At which strain along [0001] under uniaxial stress does the mean nearest-neighbour distance of AlGa2InAs4 (R3m) reach 2.4423 Å, within 0.0008 Å? Calculations with GFN1-xTB in tblite answer this. Calculations are available only at the following settings: -3, -2, -1 and 0 %.

We start at -3 % and obtain 2.4377 Å. So far the result is too low. It is known that stretching a crystal usually moves its atoms apart. The search therefore continues with -2 % and obtains 2.4428 Å. This lies within the tolerance of the target, so the search ends after two runs.